### Searching crystals that contain yttrium for a wanted band gap

Here we ask which of 10 crystals that contain yttrium comes within 0.100 eV of a band gap of 0.767 eV. Calculations with SCAN in VASP 6.6.1 are run for one candidate after another. For the geometry, we relied on structures that had already been relaxed with PBEsol.

The mean atomic mass of the candidates is already available and is listed here.

\begin{tabular}{lr}
\hline
candidate & mean atomic mass (u) \\
\hline
Y2GaBN4 (P3m1) & 39.3 \\
Y3InN4 (I4/mmm) & 54.7 \\
Y3InN4 (P4/mmm) & 54.7 \\
Y2VGaO7 (Cm) & 37.3 \\
Y2GaAsN4 (Pm) & 47.3 \\
YNi (Pnma) & 73.8 \\
Y3Al2InN6 (P3m1) & 43.3 \\
Y2MoN2O2 (P-6m2) & 47.7 \\
YZn2 (cubic Laves) & 73.2 \\
Y2WSiO8 (I-4) & 43.1 \\
\hline
\end{tabular}

Among crystals that contain yttrium, a higher mean atomic mass usually goes with a smaller band gap, according to earlier results. This helps us decide which candidate to try next. The first candidate is Y2MoN2O2, and its band gap comes out at 0.000 eV. We are too low, which points to a crystal with a lower mean atomic mass. With 39.3 u, Y2GaBN4 fits, and it gives 1.040 eV. A linear estimate from the last two results suggests a mean atomic mass of roughly 41.5 u. Y2WSiO8, with 43.1 u, is the nearest candidate left, and its result is 3.221 eV. Here the rule of thumb did not hold, since Y2WSiO8 moved the result away from the target. The mean atomic mass is only part of the picture, and the search continues. We are too high, which points to a crystal with a higher mean atomic mass. With 47.3 u, Y2GaAsN4 fits, and it gives 0.746 eV. This is the crystal that meets the target, found after four runs.